The aim is to find, among 12 crystals that contain silver, one whose minimum optical phonon frequency is 28.1 cm⁻¹ within 5.0 cm⁻¹. Candidates are done one at a time, with PBEsol in SIESTA 5.4.2. Earlier calculations give the bulk modulus for each candidate. They are listed below.

| candidate | structure | bulk modulus (GPa) |
|---|---|---|
| AgMoO3 | cubic perovskite | 236.14 |
| AgRu3 | P4/mmm | 249.18 |
| CuAg | P4/mmm | 142.12 |
| Mg2AlAgTe4 | I-42m | 42.30 |
| Mg2AlAgSe4 | I-42m | 53.47 |
| AgInTe2 | I-42d | 48.27 |
| Ag2WO4 | spinel | 96.42 |
| Ca3Ag3AsP2 | P-6 | 78.38 |
| Li2AgGe | F-43m | 65.26 |
| Li4AgCl5 | I4/mmm | 37.86 |
| AlCuAg | P3m1 | 127.82 |
| Li2AgCl3 | Immm | 38.77 |

Earlier results for crystals that contain silver show that a higher bulk modulus mostly goes with a higher minimum optical phonon frequency. This guides the choice among the candidates.

1. The search starts with CuAg, whose minimum optical phonon frequency is 161.7 cm⁻¹.
2. The result lies above the target. Next is Li4AgCl5, with a lower bulk modulus of 37.86 GPa. It gives 32.0 cm⁻¹.

This is the crystal that was sought. The search ends.